At which pressure does the linear thermal expansion coefficient at 300 K of Nb (bcc) reach 6.42 ×10⁻⁶/K, within 0.06 ×10⁻⁶/K? Calculations with PBEsol in Quantum ESPRESSO 7.5 should answer this. The choice is limited to 0, 2, 4, 6 and 8 GPa. Settings in between can't be run.

At 0 GPa, the result is 7.18 ×10⁻⁶/K.

Too high on the first run, at the edge of the range. Only one direction is left to search. With 4 GPa, the result is 6.43 ×10⁻⁶/K.

Close enough to the target of 6.42 ×10⁻⁶/K. The search ends after two runs.